Using PBEsol in VASP, we search 10 crystals that contain nickel for one with a volume per atom of 12.223 Å³, allowing a deviation of 0.200 Å³. Candidates are calculated one at a time. The following table shows the known mean atomic mass of each candidate.

| candidate | structure | mean atomic mass (u) |
|---|---|---|
| Mn2Fe2CoNi | P4mm | 56.53 |
| Al5CoNi3Cu | P4mm | 43.35 |
| TiVMnNi | P4mm | 53.11 |
| Al4Ni3Pt | Cmmm | 59.89 |
| TaNiGe | P6_3mc | 104.09 |
| Fe2CoNi2 | R-3m | 57.60 |
| CdNiTeSe | R3m | 94.42 |
| Ni3Pb2 | R-3m | 118.10 |
| InNi | P6/mmm | 86.76 |
| TiNbAl3NiRu4 | Amm2 | 68.47 |

The choice of candidate is guided by earlier results for crystals that contain nickel, in which a higher mean atomic mass mostly came with a larger volume per atom. The search starts with Mn2Fe2CoNi, which gives 10.978 Å³. The value lies below the target. We therefore choose a crystal with a higher mean atomic mass, namely TiNbAl3NiRu4 (68.47 u), which gives 13.676 Å³. From a linear estimate, a mean atomic mass of about 62.04 u should hit the target. Of the remaining crystals, Al4Ni3Pt is closest at 59.89 u, and its result is 12.397 Å³. With a result this close to 12.223 Å³, this crystal is the answer, found after three runs.